Finding a crystal with a target ionisation energy among films that contain germanium

Our target is an ionisation energy of 8.841 eV, with a tolerance of 0.100 eV, somewhere among 12 films that contain germanium. We calculate the candidates one by one with r2SCAN in GPAW 26.7.0.

Earlier calculations have already provided the band gap of these candidates. They are listed here.

```
candidate         crystal structure                              film  band gap (eV)
CuGeAsSe(11-20)                 R3m                             3.9 Å          1.081
GeSnO4(100)                   I-4m2                             3.9 Å          2.878
Ge4H(0001)                        –  13 Å, H-capped, H at the surface          0.291
GeO2(100)                    rutile                             6.6 Å          3.004
Si2GeSnC2(11-20)               P3m1                             3.5 Å          1.133
SiGe5(100)                    I-4m2                   8.0 Å, H-capped          1.433
GeTe(11-20)                     R3m                             6.3 Å          0.785
Si2Ge3Sn(100)                Pmn2_1                   8.1 Å, H-capped          1.396
CdGeAs2(110)                  I-42d                             8.6 Å          0.815
SiGe3(010)                     Imm2                  13.1 Å, H-capped          0.713
NaAlGe(100)                  P4/nmm                             8.3 Å          0.190
AlGeP(11-20)                   P3m1                             7.8 Å          0.725
```

For films that contain germanium, earlier results suggest that the ionisation energy is mostly higher when the band gap is larger. The choice of candidates follows this trend.

The first candidate is Ge4H(0001), and its ionisation energy comes out as 4.580 eV. The target lies above this result, so the search continues with GeSnO4(100), which has a larger band gap of 2.878 eV. It yields 7.974 eV. The result is below the target. We move to a crystal with a larger band gap, GeO2(100) at 3.004 eV, and obtain 8.882 eV. The result for GeO2(100), 8.882 eV, lies within the tolerance, so we stop here. It took three runs to reach 8.841 eV.